# Selecting from crystals of two elements by minimum direct gap

For 11 crystals of two elements, PBEsol calculations in the unnamed plane-wave code determine the minimum direct gap one crystal at a time until one matches 3.435 eV within 0.200 eV.

Earlier calculations give the formation energy of each candidate, listed below.

| candidate | structure | formation energy (eV/atom) |
|---|---|---|
| SiC | R-3m | 0.06 |
| MgF2 | rutile | -3.54 |
| GeO2 | P6_322 | -1.61 |
| Si7Ge5 | Cm | 0.02 |
| HfO2 | I4_1/amd | -3.53 |
| WO3 | P4/ncc | -2.20 |
| SiO2 | P4_32_12 | -2.85 |
| Ga2O3 | R-3 | -1.86 |
| OsGe | P2_13 | 0.08 |
| TeO2 | P4_12_12 | -1.06 |
| Ga2O3 | C2/m | -1.93 |

The search draws on a trend from earlier results: crystals of two elements with a higher formation energy mostly have a smaller minimum direct gap.

For MgF2, the first candidate, the calculation yields 6.891 eV. The result exceeds the target. We pick TeO2, with a higher formation energy of -1.06 eV/atom, and obtain 2.962 eV. From a straight line through the last two points, the target lies at a formation energy near -1.36 eV/atom. The nearest remaining crystal, GeO2 at -1.61 eV/atom, returns 3.375 eV. This crystal reaches the target of 3.435 eV within the tolerance, and the search stops.